At what biaxial strain in its plane does the band gap of InSe (single layer) come to 1.586 eV, within 0.020 eV? Calculations with AM05 in SIESTA 5.4.2 answer this. The computed data cover only the settings -0.5, 0, +0.5 and +1 %.

The first run, at 0 %, gives 1.543 eV.

To learn which way raises the value, which is too low, a second run at −0.5 % follows, with 1.634 eV.

The search finds no suitable setting. Results for −0.5 % and 0 %, which are neighbours, bracket 1.586 eV without either falling within the tolerance. Interpolating linearly between them gives about −0.24 %, while the closest actual setting is 0 %, at 1.543 eV.